At what number of layers does the minimum direct gap of Sn2SeS (Pmc2_1) reach 0.85 eV, within 0.02 eV? Calculations with rev-vdW-DF2 in VASP were used to find out. Bear in mind that we can only look at 1, 2, 3 and 4 layers, since those are the settings for which runs can be done here.

A first calculation at 1 layer yields 1.25 eV.

The first run sat at one end of the available settings and its value came out too high. That leaves only the settings on one side, so the next run uses 3 layers, which gives 0.97 eV.

The last step went the right way but not far enough, so the next run is at 4 layers, further on. It gives 0.85 eV.

The search is finished: the result lies within the tolerance, reached in three runs.